At which strain along [110] under uniaxial stress does AlAgSe2 (I-42d) reach a transverse strain of -0.605 %, within 0.060 %? This is answered with PBEsol calculations in VASP. Only the settings -1.6, -0.8, +0.8 and +1.6 % are available for calculation.

Starting at -0.8 %, the result is 0.294 %. The search has so far given a value that is too high. We used the fact that a crystal that is stretched in one direction usually shrinks across it to choose the next setting. That setting is +0.8 %. The result is -0.299 %. A straight line through the last two runs reaches the target at about +1.63 %. The nearest available setting is +1.6 %, which gives -0.600 %. The deviation from -0.605 % is within the tolerance. In total, the search took three runs.